Crystals of space group C2/m screened by minimum direct gap

Which of 9 crystals of space group C2/m has a minimum direct gap of 2.365 eV, within 0.200 eV? Candidates are calculated one by one with HSE06@PBE in GPAW 26.7.0. Structures come from an earlier relaxation with PBE. The mean atomic mass is already known for every candidate:

```
candidate   mean atomic mass (u)
Ge2SnTe3                  107.80
Ge3Sn2Te5                 109.33
NaLi3C2O6                  13.65
Mg4ZnS5                    32.29
MgBe2Pb2S5                 61.70
Mg3ZnO4                    25.29
Li2P3                      21.36
SiGe4SnN8                  39.24
HfSnO4                     60.20
```

Among crystals of space group C2/m, those with a higher mean atomic mass mostly have a smaller minimum direct gap, according to earlier results. The choice follows that. The first candidate is Ge2SnTe3. Its minimum direct gap comes out as 0.609 eV. Below target, so MgBe2Pb2S5 is chosen for its lower mean atomic mass of 61.70 u. It yields 1.872 eV. Joining the last two results by a straight line points to a mean atomic mass of roughly 43.71 u. SiGe4SnN8 lies nearest with 39.24 u and yields 2.389 eV. The search ends here, after three runs. This crystal is the one sought.